For GeSn (zinc blende) I wanted the thickness of a hydrogen-capped film with (110) faces at which the electron affinity reaches 4.04 eV, within 0.03 eV. I searched for it with LDA calculations in SIESTA. I took the crystal structures as relaxed with PBE and did not relax them again. Runs can be done at 4.4, 6.6, 8.8 and 11 Å and at no other setting.

At 4.4 Å, the first run gave 3.56 eV. The first run, made at the limit of the available settings, produced a value that was too low. All remaining candidates therefore lay on one side of it, and of these I took 8.8 Å, which gave 4.06 eV. Since this lies within the tolerance, no further runs were needed. The search took two runs in total.